### A search of crystals of three elements for a given effective hole mass

The question in this section is which of 10 crystals of three elements has an effective hole mass of 0.9 mₑ, to within 0.1 mₑ. The effective hole mass was calculated one candidate at a time with PBEsol in GPAW 26.7.0. The crystal structures had already been relaxed with PBE before these calculations were done.

The band gap of each candidate is already known from earlier calculations and is listed in the table below.

```
candidate,band gap (eV)
Be2TeS (P-4m2),1.52
Sc2SeO2 (I4/mmm),1.13
CsMgCl3 (P6_3/mmc),4.95
Ba2Ta2O7 (Fd-3m),0.93
HfSiC2 (P6_3mc),0.99
SiGeO4 (Pmmm),2.56
Mg5ZnO6 (Cmmm),2.59
BaCd2P2 (P-3m1),0.60
HfTi3O8 (Cmmm),1.92
TiSiO4 (P-3m1),3.25
```

The choice of candidates was guided by earlier results for crystals of three elements, in which a larger band gap is mostly accompanied by a larger effective hole mass.

I began with CsMgCl3, which gives 2.3 mₑ. The value is above the target, so the next candidate has a smaller band gap. This is Mg5ZnO6 (2.59 eV), which gives 0.8 mₑ. This is within the tolerance, so this crystal is the one that was being looked for.